In this part we want to find the biaxial strain in the (0001) plane at which the in-plane stress of NbMoSe3S (P3m1) reaches 3.0 GPa, within 0.6 GPa. To answer this we ran calculations with rev-vdW-DF2 in CP2K. The calculations could be done at -3, -1.5, +1.5 and +3 % only.

The first run, at -1.5 %, gives -3.3 GPa.

Our current value is too low. From physics we expect that more stretching needs more tensile stress. Following that, we chose +1.5 %, and it gave 3.0 GPa. We stopped here, since this result is within the tolerance. In total the search took two runs.